Search among crystals that contain scandium for a given volume per atom

This experiment searches 12 crystals that contain scandium for a volume per atom of 28.26 Å³, with a tolerance of 0.70 Å³. The volume per atom of each candidate is obtained separately with PET-OMat-S in UPET.

Known mean atomic mass of the candidates:

| candidate | mean atomic mass (u) |
|---|---|
| Sc3Al2N5 (I4/mmm) | 25.9 |
| KScSn2O6 (P4/mmm) | 41.7 |
| ScGaN2 (P3m1) | 35.7 |
| Sc2Ag2Sn (P4/mbm) | 84.9 |
| Sc3CoB2C2 (Imm2) | 29.9 |
| YSc6N7 (R-3m) | 32.6 |
| ScGeSbTe2Se2 (I-4m2) | 93.2 |
| KScAl2Au2 (Cm) | 88.7 |
| Sc2MnS4Cl2 (I4/mmm) | 38.2 |
| ScTlS2 (P6_3/mmc) | 78.4 |
| Sc6GaInN8 (Immm) | 35.4 |
| Sc2BiP (P6_3/mmc) | 82.5 |

The choice is guided by earlier results for crystals that contain scandium: in most of them, a higher mean atomic mass is accompanied by a larger volume per atom.

The search starts with Sc3CoB2C2, which gives 11.95 Å³. Since the value lies below the target, ScGeSbTe2Se2 is chosen for its higher mean atomic mass of 93.2 u. Its result is 28.60 Å³. This crystal meets the target of 28.26 Å³, which concludes the search after two runs.